Among 10 crystals that contain zirconium, I looked for one with a density of states near the Fermi level of 0.29 states/eV per atom, within 0.03 states/eV per atom. I calculated the density of states near the Fermi level with r2SCAN in GPAW, one candidate at a time.

For reference, this table shows the volume per atom of each candidate from earlier calculations.

<table>
<tr><th>candidate</th><th>structure</th><th>volume per atom (Å³)</th></tr>
<tr><td>ZrTiVSi3</td><td>Amm2</td><td>15.5</td></tr>
<tr><td>ZrRuSi</td><td>P-62m</td><td>15.9</td></tr>
<tr><td>ZrNiCu</td><td>P-62m</td><td>14.8</td></tr>
<tr><td>Zr3HfN4</td><td>C2/m</td><td>11.9</td></tr>
<tr><td>ZrW2C3</td><td>Immm</td><td>11.1</td></tr>
<tr><td>ZrHf3C4</td><td>Pmmm</td><td>12.7</td></tr>
<tr><td>ZrTa3C4</td><td>Pm-3m</td><td>11.5</td></tr>
<tr><td>ZrZn3</td><td>Cu3Au type</td><td>16.4</td></tr>
<tr><td>Zr2Ir</td><td>I4/mcm</td><td>20.3</td></tr>
<tr><td>ZrNb2</td><td>cubic Laves</td><td>20.1</td></tr>
</table>

For crystals that contain zirconium, the earlier data suggest a pattern: the volume per atom and the density of states near the Fermi level mostly rise together. So when I needed a higher density of states near the Fermi level, I looked at candidates with a larger volume per atom.

The first candidate was ZrNiCu. Its density of states near the Fermi level came out as 0.70 states/eV per atom.

The value lies above the target, so I went on to Zr3HfN4, whose volume per atom is smaller (11.9 Å³). It gave 0.31 states/eV per atom.

The value is close enough to 0.29 states/eV per atom, so this crystal is the one I wanted, found after two runs.